Here we search for the biaxial strain in the (001) plane that gives Ga2In2GeO8 (C2/m) a band gap of 1.51 eV, with a tolerance of 0.02 eV, by running PBEsol+D3 calculations in SIESTA. Before these calculations, the crystal structures had been relaxed with a different method, r2SCAN. Runs are available at -3, -2, -1 and 0 % and at no other settings.

The first run, at 0 %, gives 1.42 eV.

The value from the first run, made at the end of the range, is too low. The remaining settings all lie on one side, so -2 % comes next. It yields 1.61 eV.

A linear estimate from the last two runs points to about -0.9 %. The nearest setting available is -1 %, and there the result is 1.52 eV.

This is close enough: -1 % gives 1.52 eV, so the target of 1.51 eV is met after three runs.

It helps to collect all the runs in one place, so the table below gives them in the order they were made.

| strain (%) | band gap (eV) |
|---|---|
| 0 | 1.42 |
| -2 | 1.61 |
| -1 | 1.52 |